At what pressure is the shortest interatomic distance of CsSrF3 (cubic perovskite) equal to 2.400 Å, within 0.007 Å? r2SCAN calculations in the unnamed plane-wave code give the answer. The available settings are -1, 0, 0.3, 0.7, 1.5, 3, 5, 7.5 and 10 GPa, and no others can be run.

A run at 0 GPa yields 2.382 Å.

The current value is too low. It is known that pressure usually brings the atoms closer together. This points to -1 GPa, and the run there gives 2.401 Å. This meets the target of 2.400 Å within the tolerance, and the search ends after two runs.